Strain along [0001] under uniaxial stress required for a given density of Sn2PbC3 (P3m1)

Target: a density of 8.119 g/cm³ for Sn2PbC3 (P3m1), within 0.008 g/cm³. Variable: strain along [0001] under uniaxial stress. Method: PBEsol in GPAW. The available settings are restricted to -3, -2, -1 and 0 %.

The first run, at 0 %, gives 8.015 g/cm³. -1 % is chosen next because the value so far is too low and stretching a crystal usually lowers its density. It gives 8.069 g/cm³.

By a linear estimate through the last two points, the target lies at about -1.9 %. The next run uses -2 % and yields 8.121 g/cm³. With this result inside the tolerance of the target, the search is complete.